The task: among 8 crystals of space group Fmm2, find a crystal with a minimum direct gap of 1.11 eV, within 0.04 eV. The unnamed code with HSE06 calculates one candidate after another. For each candidate, the formation energy is already known from earlier calculations:

| candidate | formation energy (eV/atom) |
|---|---|
| Ag2HgGeSe2S2 | -0.300 |
| CdCu2SiSe2S2 | -0.591 |
| MgCu2SiSe2S2 | -0.766 |
| CdAg2GeSe2S2 | -0.420 |
| MgAg2GeSe2S2 | -0.590 |
| ZnCu2SnSe2S2 | -0.551 |
| TiZnCu2Se2S2 | -0.819 |
| ZnAg2GeSe2S2 | -0.435 |

The choice follows a trend from earlier results for crystals of space group Fmm2: those with a higher formation energy mostly have a smaller minimum direct gap.

We begin with CdCu2SiSe2S2 and obtain 1.89 eV.

This is too high, so the next candidate has a higher formation energy: Ag2HgGeSe2S2, with -0.300 eV/atom. It gives 0.82 eV.

The last two points, on a straight line, place the target near a formation energy of -0.379 eV/atom. We choose CdAg2GeSe2S2, whose formation energy of -0.420 eV/atom comes closest, and obtain 1.14 eV.

With this result, the search has found the crystal it needs.